**Setting the biaxial strain in the (0001) plane for a target Fermi velocity in ZrMoN2 (P-6m2)**

At which biaxial strain in the (0001) plane does the Fermi velocity of ZrMoN2 (P-6m2) reach 2.37 ×10⁵ m/s, to within 0.02 ×10⁵ m/s? Calculations with PBE in CP2K answer the question. The available runs cover -1.5, -0.75, 0, +0.75 and +1.5 % and nothing in between.

At 0 %, the first calculation yields 2.24 ×10⁵ m/s. The value is below the target. One point gives no direction, so we try −1.5 % next and get 2.54 ×10⁵ m/s. Drawing a straight line through the last two points puts the target near −0.65 %. The closest setting we can use is −0.75 %, and it yields 2.36 ×10⁵ m/s. This result falls inside the tolerance, and the search stops here.